### Finding the share of O replaced by F at which RhO2 (rutile) reaches a given lattice parameter a

For RhO2 (rutile), the lattice parameter a depends on the share of O replaced by F. Using MACE-MPA-0 in MACE 0.3.16, we search for the share of O replaced by F that gives 4.579 Å, within 0.003 Å. Consider only 0, 6.25, 12.5 and 25 %, since runs at any other setting are not possible here.

A first calculation at 6.25 % gives 4.593 Å. The first value lies above the target. A second run at 0 % is needed to find the direction, and it yields 4.581 Å. The tolerance is satisfied, and the search is complete.